LDA calculations in VASP 6.6.1, one candidate at a time, are used to find which of 16 crystals of four elements has a mean nearest-neighbour distance of 2.599 Å to within 0.030 Å.

The mean atomic mass is already known for every candidate:

```
candidate   structure  mean atomic mass (u)
NaAg2PS4      P-42_1m                  49.7
Ti2RuWO8           Cm                  42.4
TaGaCd2Bi4       Pmm2                 163.9
Mn2Al2SnPb       P4mm                  81.6
Zr2Ti2CuAg       P4mm                  74.9
LaNbSi2O8       I-4m2                  34.7
Al2InSb2As      I-4m2                  81.2
ZrTi2Pb3O9       Pmm2                  63.5
Rb2Zn3TeN2     P6/mmm                  65.3
AlGa2InP4        Amm2                  50.6
Nb2VCN2         P-3m1                  46.1
LiNb2AgO6          R3                  39.7
GaIn2AsP2       P-3m1                  72.7
BaVZnO4          I4mm                  45.4
Ga6SbAs3N2       P3m1                  66.1
SrMgNb2O6      P4/mmm                  39.4
```

The choice of candidates follows a trend seen earlier for crystals of four elements. Those with a higher mean atomic mass mostly have a larger mean nearest-neighbour distance. The search starts at TaGaCd2Bi4, which gives a mean nearest-neighbour distance of 2.733 Å. To bring the value down, Al2InSb2As is chosen for its lower mean atomic mass (81.2 u). Result: 2.596 Å. This crystal matches the target within the tolerance, which ends the search after two runs.